The target is an estimated Vickers hardness of 15 GPa, within 1 GPa. The candidates are 13 crystals that contain aluminium. They are calculated one after the other with SevenNet-l3i5 in SevenNet 0.13.0.

The formation energy of every candidate has been calculated before. These values appear in the table.

```
candidate           formation energy (eV/atom)
AlGa2Sb2As (P3m1)                      -0.2032
AlGa4InN6 (Cm)                         -0.5472
AlGa3PN3 (Pm)                          -0.4265
Al4SbP3 (Amm2)                         -0.4711
AlGa2In2As5 (R3m)                      -0.3106
AlIn2SbAs2 (Imm2)                      -0.2345
GaAlN2 (P3m1)                          -0.9784
GaAlP2 (P-4m2)                         -0.5352
Al2GaInSbP3 (P1)                       -0.3623
AlGa2In2Sb5 (Imm2)                     -0.1339
Al3SbAs2 (Cm)                          -0.3603
Al5GaSb5As (Pm)                        -0.2040
Al2GaIn5As2P6 (Cm)                     -0.3152
```

Earlier results for crystals that contain aluminium show that a higher formation energy mostly goes with a lower estimated Vickers hardness. This guides the choice among these candidates.

1. For the first candidate, AlGa2In2Sb5, the estimated Vickers hardness is 2 GPa.
2. Below target. We move to a lower formation energy and calculate GaAlN2, at -0.9784 eV/atom. This gives 16 GPa.

This is within the tolerance. The search is complete.